### Target minimum direct gap for Y2ScInN4 (I-4m2): search over thickness of a film with (100) faces

For Y2ScInN4 (I-4m2), the thickness of a film with (100) faces giving a minimum direct gap of 1.060 eV within 0.007 eV is located by calculations with PBE in the unnamed code. Calculations are available only at the following settings: 4.8, 7.2, 9.6 and 12 Å.

At 4.8 Å, the first run yields 1.010 eV. The first run used the extreme setting at one end of the available range, and its value was already too low. Only settings on one side of it could therefore raise the value, and the next run used 9.6 Å, which gave 1.101 eV.

The runs at 4.8 Å and 9.6 Å enclose the target, so the next run is placed at 7.2 Å, yielding 1.063 eV. This is within the tolerance, and the search was stopped after three runs.